## Screening of crystals of four elements for a target transverse speed of sound

The search concerned 11 crystals of four elements. A transverse speed of sound of 4.17 km/s, with a tolerance of 0.10 km/s, was to be found, and the candidates were calculated one at a time at the PET-OMat-S level with UPET. The mean atomic mass, already known for each candidate, is listed in the following table.

| candidate | mean atomic mass (u) |
|---|---|
| TiSnP2N6 (Imm2) | 31 |
| Ga2In2AsP3 (Amm2) | 67 |
| Cs3RbAu7Sn2 (R3m) | 162 |
| ZrHf2Ge2O10 (R3m) | 50 |
| Mg4ZnTe3S2 (R3m) | 61 |
| Mn3Pd3AsP2 (P-6) | 69 |
| ZrTiVSi3 (Amm2) | 46 |
| YSc2In2N5 (C2/m) | 48 |
| Nb2Co2CuAg (Pmna) | 79 |
| ZrHf2MoO8 (Amm2) | 56 |
| Al2GaP2N (Cm) | 33 |

In earlier results for crystals of four elements, candidates with a higher mean atomic mass mostly showed a lower transverse speed of sound. The search is directed accordingly. For Nb2Co2CuAg, calculated first, the result was 2.65 km/s. The value falls short of the target. Accordingly, TiSnP2N6, whose mean atomic mass is lower at 31 u, was calculated next and yielded 4.33 km/s. A linear estimate from the last two results placed the target at a mean atomic mass of about 36 u. The nearest candidate left was Al2GaP2N (33 u), which gave 4.21 km/s. This crystal is therefore the one that was sought, and the search is ended.